### Search over biaxial strain in the (001) plane for a given volume per atom of W3Mo5N8 (Cm)

The question addressed here is at which biaxial strain in the (001) plane the volume per atom of W3Mo5N8 (Cm) comes to 10.44 Å³, allowing a deviation of 0.02 Å³. Calculations with PET-OMat-S, run in UPET 0.3.1, are used to answer it. Calculations in this data set can be run only at 0, +1, +2 and +3 %, and no intermediate settings are available.

A first calculation at 0 % returns 10.18 Å³. The result up to here was too low. Given that stretching a crystal usually gives it more volume, the appropriate next setting was +1 %, and it gave 10.31 Å³. A straight line through the last two runs reaches the target at about +2.0 %. The nearest available setting is +2 %, and the run there gives 10.44 Å³. That result lies close enough to the target of 10.44 Å³, and no further runs were needed.